Finding the pressure that gives K3NaS2O8 (P-3m1) the minimum direct gap I want

To find the pressure at which K3NaS2O8 (P-3m1) has a minimum direct gap of 5.87 eV (within 0.05 eV), I ran a series of PBEsol calculations with VASP. We can run the calculation at 0, 2.5, 5, 7.5 and 10 GPa and at no other setting.

Starting at 0 GPa, the calculation yields 5.57 eV. The first run used the setting at the very end of the range, and its result was too low, so the search continued with the settings on the only side left, beginning with 5 GPa. It gave 6.15 eV. Following a linear estimate based on the last two runs, the target lies near 2.6 GPa. The nearest available choice, 2.5 GPa, gives 5.89 eV. That falls within the tolerance, so no further runs are needed.